Finding the biaxial strain in the (0001) plane that gives W2TeSe3 (P3m1) a chosen volume per atom

The task is to find the biaxial strain in the (0001) plane at which W2TeSe3 (P3m1) has a volume per atom of 20.9 Å³, give or take 0.1 Å³. We use r2SCAN+rVV10 in VASP 6.6.1 and try one setting after another. Only -3, -1.5, 0, +1.5 and +3 % are available as settings for the runs, and any answer must be chosen from among them.

To get started, we calculate at +1.5 % and obtain 22.4 Å³. Since the result so far is too high and since stretching a crystal usually gives it more volume, the sensible next step is 0 %. Running it gives 21.9 Å³.

A straight line through the last two runs reaches the target at about -3.0 %. The nearest setting available is -3 %, and it gives 20.9 Å³. That result is close enough to the target, 20.9 Å³, and the search ends after three runs.

For reference, here are all of these runs again, in the order they were made.

| strain (%) | volume per atom (Å³) |
|---|---|
| 1.5 | 22.4 |
| 0 | 21.9 |
| -3 | 20.9 |